The aim is a density of 7.17 g/cm³ (tolerance 0.03 g/cm³) for V3Ga (Pm-3n), to be reached by adjusting the pressure. All runs are carried out with the unnamed code at the PBEsol level. No settings other than 0, 4, 8 and 16 GPa are available for runs.

At 0 GPa, a value of 7.02 g/cm³ is obtained. The current value being too low, the next setting is taken on the side indicated by the fact that pressure raises the density. At 8 GPa, 7.30 g/cm³ is found. A linear estimate from the last two results places the target near 4.3 GPa. The closest setting available is 4 GPa, which yields 7.16 g/cm³. The target of 7.17 g/cm³ is thus reached within the tolerance, and the search ends here.

The runs described above are listed below in the order in which they were carried out.

\begin{tabular}{lr}
\hline
pressure (GPa) & density (g/cm³) \\
\hline
0 & 7.02 \\
8 & 7.30 \\
4 & 7.16 \\
\hline
\end{tabular}